# Searching among crystals that contain silicon for a target volume per atom

Which of 10 crystals that contain silicon has a volume per atom of 11.76 Å³, within 0.60 Å³? To find out, the volume per atom was calculated for one candidate after another with PBE+U in VASP. The following table lists the known mean atomic mass of each candidate.

\begin{tabular}{lr}
\hline
candidate & mean atomic mass (u) \\
\hline
LiMnSi2O6 (C2/c) & 21.4 \\
GdLu2Fe7Si2 (P6\_3/mmc) & 79.5 \\
RbGdSiS4 (P2\_1) & 57.0 \\
LiEu2Si3 (C2/m) & 65.9 \\
CaEu2Al3Si3 (P6\_3/mmc) & 56.6 \\
Eu2ZnSiP (Cmc2\_1) & 85.7 \\
Gd2Fe2CoSi9 (Cmcm) & 52.7 \\
Sr2FeSi2O7 (P-42\_1m) & 33.3 \\
HoCrSi2O7 (Cmme) & 35.0 \\
Gd2Co3Si5 (Ibam) & 63.2 \\
\hline
\end{tabular}

Previous results indicate that, for crystals that contain silicon, those with a higher mean atomic mass tend to have a larger volume per atom as well. I used this to select the candidates.

1. I began with Gd2Co3Si5, which gives 15.11 Å³.
2. As this is too high, a crystal with a lower mean atomic mass was needed, and Gd2Fe2CoSi9, at 52.7 u, gives 14.53 Å³.
3. The value is above the target, so the next candidate has a lower mean atomic mass. This is HoCrSi2O7 (35.0 u), which gives 10.75 Å³.

The search therefore ended without a match. On the basis of the results so far and the rule guiding the search, the crystal being sought should have a mean atomic mass between 35.0 u and 52.7 u, yet none of the untried candidates falls within that range. The closest result was that of HoCrSi2O7, at 10.75 Å³.